Identifying, among crystals of space group P3m1, a crystal with the required maximum zone-centre phonon frequency without LO shift

Among 9 crystals of space group P3m1, we seek one whose maximum zone-centre phonon frequency without LO shift is 703.13 cm⁻¹ within 10.00 cm⁻¹, calculating candidates one by one with PET-OMat-S in UPET.

The table below lists the bulk modulus of each candidate, taken from calculations carried out previously.

```
candidate,bulk modulus (GPa)
Zr3Al2W3C4,183.1
Mg8Te3Se4S,40.0
Al2NiAu,119.6
W3MoN4,288.5
AlCuIr,168.8
FeCuSbAs,90.7
MnWSeS,93.1
CdZnS2,58.9
Al4Ni3Cu2Ir,140.9
```

Which candidate to try is decided with reference to crystals of space group P3m1, for which earlier work shows that a higher bulk modulus is mostly accompanied by a higher maximum zone-centre phonon frequency without LO shift. For CdZnS2, the first crystal calculated, the maximum zone-centre phonon frequency without LO shift is 309.25 cm⁻¹. This is too low, so a crystal with a higher bulk modulus is taken next: W3MoN4, whose bulk modulus is 288.5 GPa. It gives 709.41 cm⁻¹. This is the crystal that was sought, and the search ends after two runs.